The question to be answered is which of 12 crystals of space group Cm has a minimum optical phonon frequency of 71.81 cm⁻¹, within 4.00 cm⁻¹. The minimum optical phonon frequency is calculated for one candidate at a time with PET-MAD-S 1.6 in UPET 0.3.1.

The volume per atom of each candidate is known from earlier calculations and is listed in the table below.

| candidate | volume per atom (Å³) |
|---|---|
| GaIn2Sb3N6 | 17.969 |
| Al2InB3N6 | 9.043 |
| Mg6Te5Se | 32.362 |
| Rb2K2Se3S3 | 31.117 |
| VW3Si6Ge2 | 13.561 |
| Al5SbAs3P3 | 22.414 |
| Al5SbAs3P | 23.614 |
| Si3SnC4 | 11.729 |
| SiSnC | 17.847 |
| TaNb5Bi6 | 23.006 |
| TaNbP4 | 16.044 |
| Si3Ge3PbC | 19.884 |

Among crystals of space group Cm, a larger volume per atom has mostly been found to go with a lower minimum optical phonon frequency. The choice of candidates is guided accordingly. The first candidate chosen is TaNbP4. Its minimum optical phonon frequency is calculated as 145.84 cm⁻¹. As the result is too high, Rb2K2Se3S3 is taken next, its volume per atom of 31.117 Å³ being larger. The calculation gives 42.88 cm⁻¹. This is too low, so a crystal with a smaller volume per atom is taken next: Al5SbAs3P, whose volume per atom is 23.614 Å³. It gives 69.55 cm⁻¹. The crystal sought has thus been found, after three runs.